The question is which biaxial strain in the (0001) plane brings the volume per atom of AlGaInP3 (P3m1) to 22.0 Å³, within 0.1 Å³. Runs with PET-OMat-S in UPET 0.3.1 are used to find it. Only the settings -2, -1, 0, +1 and +2 % are accessible in the calculations.

The first run, at 0 %, gives 22.6 Å³. The value obtained so far was too high. It is known that stretching a crystal usually gives it more volume. The next run therefore used -1 %, on the side this points to. It gave 22.3 Å³. A straight line through the last two runs reaches the target at about -2.0 %. The nearest available setting is -2 %, which gives 22.0 Å³. With this result, the target of 22.0 Å³ is met within the tolerance. The search is complete.